This entry searches 10 crystals that contain selenium for a density of 4.147 g/cm³ within 0.100 g/cm³, calculating one candidate at a time by PBE+D3(BJ) in Quantum ESPRESSO.

The mean atomic mass of each candidate is already known and is listed below.

| candidate | structure | mean atomic mass (u) |
|---|---|---|
| Hg3SeS2 | C2 | 124.14 |
| La2Se3 | R-3m | 102.95 |
| AlCuSeO | R3m | 46.37 |
| GeSeS | P3m1 | 61.22 |
| GaAuTeSe | R3m | 118.32 |
| In2SeS | R3m | 85.17 |
| Sb2Te2Se | R3m | 115.54 |
| CdSe | zinc blende | 95.69 |
| SeO2 | Pmc2_1 | 36.99 |
| Ga4TeSeS2 | R3m | 68.70 |

In earlier results for crystals that contain selenium, crystals with a higher mean atomic mass mostly had a higher density. I rely on this when picking the next candidate.

In2SeS comes first and gives 5.128 g/cm³.

To bring the value down I take Ga4TeSeS2, whose mean atomic mass of 68.70 u is lower. It yields 4.743 g/cm³.

A linear estimate from the last two results places the target near a mean atomic mass of 43.20 u. The closest remaining candidate is AlCuSeO (46.37 u). It gives 5.221 g/cm³.

The result for AlCuSeO moved away from the target, against the rule of thumb, so mean atomic mass is not all that counts. I continue the search. Since the result lies above the target, I choose a candidate with a lower mean atomic mass. It is SeO2 (36.99 u), and the result is 4.166 g/cm³.

This is the crystal I was looking for.